Finding the right biaxial strain in the plane normal to [111] for a chosen volume per atom in Rh (fcc)

At which biaxial strain in the plane normal to [111] does the volume per atom of Rh (fcc) reach 13.2 Å³, within 0.1 Å³? Calculations with r2SCAN in the unnamed code can answer this. Runs were possible at a fixed set of settings only. These were -2.5, -1.67, -1.25 and 0 %.

A first calculation at 0 % gives 13.7 Å³. The search tries −1.67 % next and gets 13.4 Å³. The reason for this choice is simple. The value was too high, and stretching a crystal usually gives it more volume. Draw a straight line through the last two points. It reaches the target near −2.78 %. At −2.5 %, the nearest option, the result is 13.2 Å³. The target is reached, and the search ends after three runs.